Calculations at the PET-OMat-S level in UPET were used to locate the pressure at which ZrHf3 (Pmm2) attains a mean nearest-neighbour distance of 3.1429 Å, to within 0.0009 Å. Runs can be carried out only at 0, 0.5, 1 and 2 GPa, with no intermediate settings.

Starting at 0.5 GPa, we obtain 3.1379 Å.

With the current value too low, the choice of the next setting follows from the fact that pressure usually brings the atoms closer together. Accordingly, 0 GPa is calculated next and yields 3.1426 Å.

The run at 0 GPa gives 3.1426 Å and thus meets the target, which completes the search after two runs.